At what pressure does the minimum direct gap of P3N5 (Imm2) come to 6.373 eV, within 0.004 eV? This is answered by calculations with PBE0-1/3, carried out in VASP 6.6.1. Structural relaxation was done beforehand with r2SCAN, and the values here were calculated on those structures. The data set contains runs for 0, 4, 8 and 16 GPa, and for no other settings.

The search starts at 0 GPa, where the result is 6.383 eV.

The first run used a setting at one end of the available range, and its value came out too high. Only settings on one side of it remain, so the next run uses 8 GPa. It gives 6.308 eV.

One of the runs at 0 GPa and 8 GPa is above the target and the other below, so 4 GPa is tried next. It gives 6.372 eV.

The result is within the tolerance, so the search stops here.

By interpolation between the runs, the setting that gives exactly 6.373 eV is about 3.64 GPa.

The table below lists all of the runs described above, in the order in which they were made.

| pressure (GPa) | minimum direct gap (eV) |
|---|---|
| 0 | 6.383 |
| 8 | 6.308 |
| 4 | 6.372 |